Minimum direct gap screening of crystals that contain sulfur against a target value

Which of 12 crystals that contain sulfur has a minimum direct gap of 1.00 eV, within 0.05 eV? To answer this, candidates are calculated one after another using PBEsol in Quantum ESPRESSO. Earlier calculations give the following values of formation energy for the candidates.

```
candidate   structure  formation energy (eV/atom)
Pb2SeS           R-3m                     -0.5495
Na2Be3S4        P-6m2                     -0.9506
NaLiTa2S6        Amm2                     -0.8637
MgPbS2           Pmmn                     -0.9618
ZnGaPS            R3m                     -0.5941
Cu2S         P4_32_12                     -0.1560
Ti2GaTlS6        Pmm2                     -0.7890
Cu3AsS3           R3c                     -0.1751
Y3AgTeSeS3        P-6                     -1.1599
MgZn3CdS5         R3m                     -0.8799
Li2PdS2          Immm                     -0.8945
Zn3Hg2SeS4        R3m                     -0.5128
```

Among crystals that contain sulfur, a higher formation energy has mostly gone with a smaller minimum direct gap in earlier results. This trend is used to choose which candidate to try.

1. ZnGaPS is taken first, and its minimum direct gap is 1.76 eV.
2. This is too high, so a crystal with a higher formation energy comes next: Cu2S, whose formation energy is -0.1560 eV/atom. It gives 0.97 eV.

With this the search is complete after two runs: this is the crystal required.